The question is which of 14 crystals that contain titanium reaches a bulk modulus of 95.0 GPa, within 6.0 GPa. I compute the candidates one by one with PET-MAD-S 1.6 in UPET 0.3.1. From earlier calculations, I already have the formation energy for every candidate:

```
candidate          formation energy (eV/atom)
Hf3Ti3Si4 (Amm2)                        -0.80
Ti2NbRu4Mo (Pmmm)                       -0.43
ZrTiH2 (Pm)                             -0.41
Ti3Al2W (P4/mmm)                        -0.30
TiAlWC (R3m)                            -0.46
Ti3Zn2W (P4/mmm)                        -0.17
HfTi5C3N3 (Cm)                          -1.56
ZrTiC2 (I4_1/amd)                       -0.97
HfTi2TaSi8 (Pm)                         -0.50
Ti4CN3 (Pmmm)                           -1.79
TiAl4Cu (Cmme)                          -0.06
Ti4BN3 (Pm-3m)                          -1.67
TiAl6W (P4/mmm)                         -0.33
TiTaNb2C4 (P2/m)                        -0.82
```

Earlier results for crystals that contain titanium show that those with a higher formation energy mostly have a lower bulk modulus. I used this to choose among the candidates.

Starting with HfTi5C3N3, I obtain a bulk modulus of 259.2 GPa. The result is too high. I move to a higher formation energy and try TiAl4Cu (-0.06 eV/atom), which gives 94.9 GPa. This is the crystal I was looking for.